This entry searches 9 films with (001) faces that contain oxygen for an electron affinity of 4.5 eV within 0.1 eV, calculating one candidate at a time by LDA in Quantum ESPRESSO 7.5. For each candidate, the table gives its mean nearest-neighbour distance from earlier calculations.

| candidate | crystal structure | film | mean nearest-neighbour distance (Å) |
|---|---|---|---|
| AlGaO3(001) | C2/m | 11.0 Å | 1.83 |
| AgTcO4(001) | I4_1/a | 11.1 Å | 1.84 |
| LaTaO4(001) | P2_1/c | 11.4 Å | 1.98 |
| ZrSO(001) | P2_13 | 8.5 Å | 2.14 |
| TiO2(001) | P4_2/mnm | 5.8 Å | 1.78 |
| MgO(001) | – | 8 Å, Mg at the surface | 2.07 |
| MgZnO2(001) | – | 8 Å, Zn at the surface | 2.08 |
| TaNO(001) | P2_1/c | 5.1 Å | 1.93 |
| Ti3S2O4(001) | – | 9 Å, S at the surface | 1.91 |

For films with (001) faces that contain oxygen, earlier results show that a smaller electron affinity mostly comes with a larger mean nearest-neighbour distance. This guides my choice among the candidates. A first calculation, for Ti3S2O4(001), gives an electron affinity of 5.8 eV. That is too high, so I turn to a crystal with a larger mean nearest-neighbour distance: MgO(001), whose mean nearest-neighbour distance is 2.07 Å. It gives 1.8 eV. From the last two results, a straight line points to a mean nearest-neighbour distance of about 1.96 Å. I take LaTaO4(001), whose mean nearest-neighbour distance of 1.98 Å is the closest remaining, and get 2.1 eV. Too low. I therefore pick TaNO(001), whose mean nearest-neighbour distance is smaller at 1.93 Å, and obtain 5.3 eV. The search ends without a match. From the results so far and the rule that guided the search, the wanted crystal should have a mean nearest-neighbour distance between 1.93 Å and 1.98 Å, but none of the untried candidates falls in that range. The closest result was that of TaNO(001), at 5.3 eV.